Our aim was to find a candidate among 11 crystals of three elements with a mean nearest-neighbour distance within 0.020 Å of 3.195 Å. The calculations were done one crystal at a time in VASP with PBEsol.

To guide the search, the table shows the known mean atomic mass of each candidate.

```
candidate,structure,mean atomic mass (u)
PbICl,half-Heusler,123
Zr3HfN4,C2/m,64
Al4GaSb5,R3m,79
Ta3AlC2,P6_3/mmc,99
Ge4TeSe3,R3m,82
YAlO3,R3,33
Cu3SbTe4,I-42m,103
CsVBr3,P6_3/mmc,85
CoMo2S4,C2/m,54
Mg3HgSe4,Pm,74
Sr3SiO,Imma,61
```

To pick candidates, we used a trend from earlier results for crystals of three elements. There, a higher mean atomic mass mostly comes with a larger mean nearest-neighbour distance. The first candidate is YAlO3, and its mean nearest-neighbour distance comes out as 1.985 Å. Since this is too low, the next candidate should have a higher mean atomic mass. We chose PbICl (123 u) and got 3.203 Å. That is close enough, so this is the one.